The question is at which biaxial strain in the (010) plane the mean nearest-neighbour distance of CoRuSn2 (P2_1) comes to 2.627 Å, within 0.001 Å. The runs use PBE in VASP. Runs are possible only at -1, -0.5, 0, +0.5 and +1 %.

At 0 %, the first run gives 2.640 Å. The value is too high. We know that stretching a crystal usually moves its atoms apart. So we move to −0.5 %. The result is 2.633 Å. A linear estimate from the last two runs gives about −0.93 %. The run is made at −1 %, the nearest setting. Result: 2.627 Å. The result is close enough to the target. No further run is needed.